This study searches for the pressure that brings the minimum direct gap of H4C8N (P-1) to 1.922 eV, to within 0.020 eV, using HSE06+D3(BJ) calculations in VASP 6.6.1. Runs can be performed at 0, 1, 2 and 3 GPa, and at no settings in between.

Starting from 0 GPa, the first result is 2.202 eV. The opening run sat at one end of the available settings, and the value it produced was too high. The remaining candidates all lie on one side, so 2 GPa comes next. Its result is 1.978 eV. The last step went in the right direction but not far enough, so the next run is at 3 GPa, further on. It gives 1.891 eV. Both neighbouring settings, 2 GPa and 3 GPa, miss the tolerance, although the target of 1.922 eV lies between their results. The search therefore reports 3 GPa as the closest, with 1.891 eV. Interpolating linearly between the two results gives an estimate of about 2.6 GPa.